The search described here concerns the share of Ca replaced by Sr at which the longitudinal speed of sound of Ca3AsBr3 (Pm-3m) attains 4.01 km/s, allowing a deviation of 0.03 km/s. It relies on calculations with PBEsol, run in Quantum ESPRESSO 7.5. The set of permitted settings comprises 0, 33.3, 66.7 and 100 % and nothing beyond these.

An initial calculation at 33.3 % yields 4.19 km/s.

As the value is too high and the direction of change is not yet known, a second run at 0 % is performed, with a result of 4.43 km/s.

The last two runs, joined by a straight line, indicate the target at roughly 58 %. The closest setting that can be used is 66.7 %, where the result is 4.00 km/s.

The value falls within the accepted tolerance, which brings the search to an end after three runs.